This search looked for a maximum zone-centre phonon frequency without LO shift of 408.0 cm⁻¹, within 20.0 cm⁻¹, among 12 crystals that contain calcium. The maximum zone-centre phonon frequency without LO shift was computed candidate by candidate with PET-OMat-S in UPET 0.3.1.

Each candidate's bulk modulus, as obtained in earlier calculations, is given in the following table.

```
candidate     structure  bulk modulus (GPa)
Ca2GeSn            Amm2                40.3
CaZrNi10         P6/mmm               154.1
CaCdFe4O8           R3m               135.7
CaYAl8             Cmmm                62.3
Ca2VPtO6           C2/m               152.1
CaY2Ge2          P4/mbm                61.7
CaScBiTe2Se2       P2/m                35.3
CaMg2P2           P-3m1                56.5
CaMgAl8Co2         Cmmm                64.5
Ca2ZnP2          I4/mmm                41.4
CaMnPb           P4/nmm                40.8
CaYMg4            P-6m2                36.2
```

The search drew on earlier results for crystals that contain calcium, in which a higher bulk modulus mostly coincided with a higher maximum zone-centre phonon frequency without LO shift.

1. First, CaCdFe4O8 was calculated. Its maximum zone-centre phonon frequency without LO shift came out as 641.9 cm⁻¹.
2. Since the value exceeded the target, CaMgAl8Co2 was chosen for its lower bulk modulus of 64.5 GPa. Its result was 463.2 cm⁻¹.
3. A linear estimate from the last two results placed the target near a bulk modulus of 42.5 GPa. The closest candidate left was Ca2ZnP2, at 41.4 GPa, which gave 408.5 cm⁻¹.

This crystal met the target, so the search stopped here.